Calculations with SevenNet-0 in SevenNet serve to find the share of C replaced by S at which the lattice parameter c of TiTa3C4 (C2/m) equals 5.7920 Å within 0.0200 Å. Runs could be performed at 0, 6.25, 12.5 and 25 % and at no other settings.

The initial run at 0 % yields 5.4515 Å.
The value from the first run, made at an extreme setting, lies below the target. With the search thus confined to one side, 6.25 % follows and gives 5.4983 Å.
The target lies further on, and the run at 12.5 % yields 5.5506 Å.
Since the last step fell short in the right direction, the next run goes on to 25 % and gives 5.8058 Å.
This falls within the tolerance, which concludes the search.